Among 16 crystals that contain palladium, we looked for a longitudinal speed of sound of 4.92 km/s, within 0.03 km/s. The longitudinal speed of sound was computed with EAM in LAMMPS for one candidate at a time. The mean atomic mass of each candidate is known and given in the table.

| candidate | structure | mean atomic mass (u) |
|---|---|---|
| Fe2Ni9Pd | Cmmm | 62.20 |
| Fe2Ni4PdPt | Pm | 81.00 |
| FeCo2Pd | Pmm2 | 70.03 |
| Ni2PdPt2 | Imm2 | 122.79 |
| FePdPt2 | P4/mmm | 138.11 |
| Co2PdPt | Pmmm | 104.84 |
| Co6CuPd | Pmm2 | 65.45 |
| FePd | WC type | 81.13 |
| Co2PdPt | P4/mmm | 104.84 |
| Fe2Co2Ni3Pd | Pmm2 | 64.01 |
| Fe2Pd9Pt | P4/mmm | 105.38 |
| Fe3Co3Ni3Pd2Pt | Pm | 77.36 |
| Co3PdPt2 | P3m1 | 112.23 |
| FePd3 | P4/mmm | 93.78 |
| FeCo2Pd3 | Pmm2 | 82.16 |
| AgPd3 | Cmmm | 106.78 |

For crystals that contain palladium, earlier results show that the longitudinal speed of sound is mostly lower where the mean atomic mass is higher. The search made use of this. Fe2Pd9Pt was calculated first. It gives 4.76 km/s. The result falls short of the target. FePd3, with its lower mean atomic mass of 93.78 u, gives 4.82 km/s. The linear estimate for the mean atomic mass is 74.45 u. Among those left, Fe3Co3Ni3Pd2Pt is closest, at 77.36 u. Its value is 4.62 km/s. The result for Fe3Co3Ni3Pd2Pt runs against the expected trend. So the mean atomic mass does not fully determine the outcome. To raise the result, we chose Fe2Ni9Pd, whose mean atomic mass is lower (62.20 u). This gives 5.27 km/s. A straight line through the last two results puts the target at a mean atomic mass of about 70.36 u. Of the remaining candidates, FeCo2Pd comes nearest (70.03 u). It gives 4.91 km/s. This is the crystal that was sought.